# Search among crystals of space group Imm2 for a given band gap

This experiment searches 10 crystals of space group Imm2 for a band gap of 0.250 eV, with a tolerance of 0.030 eV. The band gap of each candidate is obtained separately with PBE+D3 in VASP 6.6.1. Structural relaxation preceded these calculations and was done with PBEsol. Already available for all candidates is the mean atomic mass, tabulated below.

```
candidate,mean atomic mass (u)
AlGaBP3,33
GaIn2AsN2,67
GaIn2Sb3,111
Sr2Ca2As2O,60
AlGaInSb3,96
AlIn2Sb3,104
In2AuSb3,132
Sr2Ca2Bi2O,98
In2BSb3,101
Sr2Ca2Sb2O,74
```

Among crystals of space group Imm2, earlier calculations indicate that a higher mean atomic mass usually goes with a smaller band gap, and the search is guided accordingly.

Candidate 1: In2BSb3. Result: 0.000 eV. Too low. Moving to a lower mean atomic mass, the search takes Sr2Ca2Sb2O, whose mean atomic mass is 74 u, and obtains 0.804 eV. Joining the two latest results by a straight line places the target near a mean atomic mass of 93 u. AlGaInSb3, with 96 u, is the nearest remaining candidate and yields 0.256 eV. This is the crystal that was sought, and the search ends.